The question is at which biaxial strain in the (001) plane the Fermi velocity of ZrCd2 (I4/mmm) reaches 5.21 ×10⁵ m/s, within 0.04 ×10⁵ m/s. Calculations with LDA in Elk 10.4.9 provide the answer. All calculations start from geometries that had been relaxed with PBEsol. Calculations are available only at -3, -1.5, 0, +1.5 and +3 %, so the search is confined to these settings.

A first run at 0 % produces 5.45 ×10⁵ m/s.
To learn how the value responds, a second run at +3 % follows the first, too high, result. It gives 4.89 ×10⁵ m/s.
Drawing a straight line through the last two points suggests a setting of about +1.3 %. The calculation at +1.5 %, the nearest possible value, gives 5.20 ×10⁵ m/s.
That result falls within the tolerance, which brought the search to an end.